**Search among crystals that contain aluminium for a crystal with a set bulk modulus**

It is to be found which of 11 crystals that contain aluminium reaches a bulk modulus of 181.7 GPa to within 7.0 GPa. For this, PBEsol calculations in VASP are run on one candidate at a time. Values of formation energy from earlier calculations are given below for each candidate.

```
candidate	structure	formation energy (eV/atom)
Al3InN4	Cm	-1.07
ScAl3	Cu3Au type	-0.48
LaAl3C3	P6_3/mmc	-0.18
TaAlIr2	P4/mmm	-0.83
Al4AsP3	R3m	-0.53
AlGaIn2N4	P3m1	-0.46
Al4Sb3As	Amm2	-0.16
GaAlN2	Pmn2_1	-1.07
Al3InSb2As2	Pmm2	-0.20
Al4Ni3Ru	Im-3m	-0.69
Al3CoIr2	P-3m1	-0.84
```

The selection is guided by a trend seen in earlier results for crystals that contain aluminium: where the formation energy is higher, the bulk modulus is mostly lower.

A first calculation was made for Al3CoIr2, giving 228.3 GPa. The last result lies above the target, which points to a crystal with a higher formation energy. Al4Ni3Ru, at −0.69 eV/atom, produces 185.3 GPa. This crystal is therefore taken to be the one sought, and the search is concluded after two runs.